Which pressure gives BaSrZrHfO6 (P2/m) a density of 6.54 g/cm³, within 0.02 g/cm³? To find out, we calculate the density with RPBE in SIESTA at several settings. We can carry out runs at 0, 2, 4, 6 and 8 GPa and at no other settings.

Our first calculation is made at 4 GPa. It gives 6.72 g/cm³. So far the value is too high. Physics gives a clear hint here: pressure raises the density. Following that hint, we move to 0 GPa and obtain 6.54 g/cm³. This is within the tolerance, and the search ends here after two runs.